## Finding a target ionisation energy among films with (100) faces

Our goal is an ionisation energy of 4.399 eV, within 0.090 eV, and the candidates are 12 films with (100) faces. Each is calculated separately with r2SCAN using GPAW.

Earlier calculations give the band gap of each candidate, and these values are listed in the table below.

| candidate | crystal structure | film | band gap (eV) |
|---|---|---|---|
| GaB2As3(100) | Imm2 | 3.6 Å | 1.67 |
| Cd2SeS(100) | Pmn2_1 | 6.3 Å | 2.00 |
| Al2PN(100) | P-4m2 | 5.3 Å | 0.54 |
| InHO2(100) | Pmn2_1 | 10.0 Å | 2.18 |
| Si3Ge(100) | Pmn2_1 | 3.9 Å, H-capped | 3.21 |
| SiGe(100) | Ama2 | 7.8 Å, H-capped | 1.39 |
| ZrSe2(100) | Pca2_1 | 10.0 Å | 1.11 |
| Si3GeSn2(100) | Imm2 | 8.2 Å, H-capped | 0.84 |
| TiO2(100) | rutile | 4.6 Å | 3.66 |
| Mg4ZnO5(100) | C2/m | 8.6 Å | 0.53 |
| Al4InSb4P(100) | I-4 | 9.6 Å | 0.66 |
| GeSiC2(100) | P-4m2 | 4.7 Å, H-capped | 3.10 |

Among films with (100) faces, a larger band gap has mostly gone together with a higher ionisation energy in earlier results, and the search uses this to decide which candidate to try.

Taking SiGe(100) first, we obtain 4.721 eV.

Since the value lies above the target, we turn to a crystal with a smaller band gap, namely Si3GeSn2(100) with 0.84 eV, and obtain 4.540 eV.

That result is too high, so a crystal with a smaller band gap comes next: Al4InSb4P(100), whose band gap is 0.66 eV. It gives 5.083 eV.

Contrary to the rule of thumb, Al4InSb4P(100) takes us further from the target. The band gap evidently does not decide everything, and we carry on. Being above the target, the result points toward a smaller band gap, so we calculate Mg4ZnO5(100) (0.53 eV) and find 4.469 eV.

With that, the search is over, since this crystal matches the target within the tolerance after four runs.